## Which of the crystals that contain strontium has the wanted formation energy

We have 13 crystals that contain strontium. We want one whose formation energy is −1.5409 eV/atom, give or take 0.1000 eV/atom. Candidates are calculated one by one with PBEsol in VASP 6.6.1. We start from known values. Earlier calculations give the volume per atom listed here for each candidate.

| candidate | volume per atom (Å³) |
|---|---|
| SrZrPI (R3m) | 26.291 |
| RbSrCO3F (P-6m2) | 16.437 |
| SrEu (Cmmm) | 44.486 |
| SrMgMn2O5 (Pmmm) | 11.454 |
| SrHfSb2 (R-3m) | 28.873 |
| SrGe6N8 (Imm2) | 13.569 |
| Sr2HfSnO6 (P4/mcc) | 13.348 |
| Sr6GeSnO2 (Pmma) | 25.817 |
| SrCaRu2O6 (Amm2) | 11.407 |
| Sr2Hf2SiCl5 (Immm) | 23.519 |
| Sr2In3As3 (P4mm) | 25.551 |
| Sr4CdHgGe2 (R-3m) | 28.791 |
| SrReBiSb (I4/mmm) | 25.892 |

We use a rule from earlier results for crystals that contain strontium. A larger volume per atom usually comes with a higher formation energy. This guides the choice. Our first choice is SrHfSb2. The calculation gives −0.7523 eV/atom. That is too high. So we pick a crystal with a smaller volume per atom: Sr2Hf2SiCl5, whose volume per atom is 23.519 Å³. It gives −1.5839 eV/atom. This crystal meets the target of −1.5409 eV/atom. The search is complete.